Using r2SCAN in VASP, I search for the biaxial strain in the (0001) plane that gives Si3Ge3N8 (P31c) a band gap of 3.4 eV, with a tolerance of 0.1 eV. Calculations can be run at 0, +1, +2 and +3 %, but not at values in between or beyond these.

I start at +1 %, which gives 3.9 eV. Too high so far. I need a second point to see the direction, and the run at 0 % gives 4.1 eV. From the last two runs, a linear estimate gives roughly +3.5 %. I use +3 %, as close as the settings allow, and get 3.4 eV. The search is complete after three runs, as the result falls within the tolerance.